The goal is a transverse strain of 0.26 % for Si11GeN16 (P1), within 0.05 %. We vary the strain along [001] under uniaxial stress and calculate each setting with PBEsol in VASP. We pick the answer from -2, -1, +1 and +2 %, because those are the only settings we can run.

We begin with -2 %, which gives 0.52 %. With the value too high, we turn to +1 %, because a crystal that is stretched in one direction usually shrinks across it. This run gives -0.25 %. Fitting a straight line to the last two runs puts the target near -1.0 %. We take -1 %, the closest setting, which yields 0.26 %. With this result inside the tolerance, the search is complete.